For Fe3Ni2Pt (C2/m), the thickness of a film with (100) faces that gives a density of states near the Fermi level of 0.76 states/eV per atom, within 0.02 states/eV per atom, is sought with PBEsol calculations in VASP. Available settings for runs: 3.8, 7.7, 11.5 and 15.3 Å, and none in between.

A first calculation at 11.5 Å yields 0.80 states/eV per atom. One run cannot tell which way lowers the value. A run at 3.8 Å gives 1.13 states/eV per atom.

The change moved the result away from the target. At 15.3 Å, on the opposite side, it is 0.75 states/eV per atom. That meets the target: at 15.3 Å, the result is 0.75 states/eV per atom, against 0.76 states/eV per atom, after three runs.